I now ask what pressure brings the density of IrMoO6 (P4/mmm) to 6.326 g/cm³, allowing a tolerance of 0.020 g/cm³. To find out, I carried out a series of PBE calculations in CP2K. Calculations are available only at the following settings: 0, 5, 10 and 20 GPa.

I started the search at 0 GPa, where the value comes out as 5.841 g/cm³.

It is known that pressure raises the density. With the current value too low, this points me towards 5 GPa, where the result is 5.978 g/cm³.

The straight line through the previous two results meets the target near 17.7 GPa. I chose 20 GPa as the closest setting and obtained 6.329 g/cm³.

The search ends at 20 GPa with 6.329 g/cm³, within tolerance of the target, after three runs.